Here we search 11 crystals of space group I-42m that contain tellurium for an elastic constant C33 of 72 GPa. The tolerance is 1 GPa. We calculate one candidate after the other with PET-OMAD-S in UPET 0.3.1.

From earlier calculations, each candidate has a known formation energy. The table collects them.

```
candidate	formation energy (eV/atom)
Cu2HgGeTe4	-0.0697
NaMg2AlTe4	-0.7058
NbCu3Te4	0.0036
CaCu2SiTe4	-0.3419
Mg2AlAuTe4	-0.5063
Na2CdSnTe4	-0.4986
Cs2HgSnTe4	-0.5819
In2HgTe4	-0.2569
K2HgSnTe4	-0.5521
Cu3SbTe4	-0.0015
Rb2HgSnTe4	-0.5558
```

Earlier results for crystals of space group I-42m that contain tellurium show that those with a higher formation energy mostly have a higher elastic constant C33. We use this to guide the choice.

First up is In2HgTe4, with an elastic constant C33 of 39 GPa.

We are below the target. So we look for a higher formation energy. NbCu3Te4, at 0.0036 eV/atom, gives 72 GPa.

This is the crystal we were looking for.